Out of 8 indium-doped crystals, we want one whose change in volume per atom comes to 0.90 %, with a tolerance of 0.06 %. The change in volume per atom is computed with SevenNet-0 in SevenNet, one candidate after another.

Here are the distances to the site's neighbours of the candidates, all from earlier calculations.

```json
[
  {"candidate": "LaAl3Au", "crystal structure": "I4mm", "defect": "In-doped, cell of 25 atoms", "mean distance to neighbours (Å)": 2.7725},
  {"candidate": "ZnHgTeSe", "crystal structure": "R3m", "defect": "In-doped, cell of 28 atoms", "mean distance to neighbours (Å)": 2.7323},
  {"candidate": "ZnCdHg2Te4", "crystal structure": "Pmm2", "defect": "In-doped, cell of 32 atoms", "mean distance to neighbours (Å)": 2.8794},
  {"candidate": "W2MoN3", "crystal structure": "P3m1", "defect": "In-doped, cell of 48 atoms", "mean distance to neighbours (Å)": 2.1628},
  {"candidate": "Mg8SiGe3", "crystal structure": "Pm-3m", "defect": "In-doped, cell of 24 atoms", "mean distance to neighbours (Å)": 2.8255},
  {"candidate": "Ga4SbAs3", "crystal structure": "P3m1", "defect": "In-doped, cell of 32 atoms", "mean distance to neighbours (Å)": 2.6782},
  {"candidate": "Al4Co3Rh", "crystal structure": "Im-3m", "defect": "In-doped, cell of 32 atoms", "mean distance to neighbours (Å)": 2.6130},
  {"candidate": "Hf6Ni16Ge7", "crystal structure": "Fm-3m", "defect": "In-doped, cell of 29 atoms", "mean distance to neighbours (Å)": 2.5108}
]
```

Earlier results for indium-doped crystals show that those with a larger distance to the site's neighbours mostly have a smaller change in volume per atom. We use this to guide the choice. First we calculate In-doped Ga4SbAs3 and get 1.61 %. To bring the result down, we choose In-doped Mg8SiGe3, whose distance to the site's neighbours of 2.8255 Å is larger. Its result is 0.88 %. Its value is close enough to 0.90 %, which makes it the crystal we wanted. The search took two runs.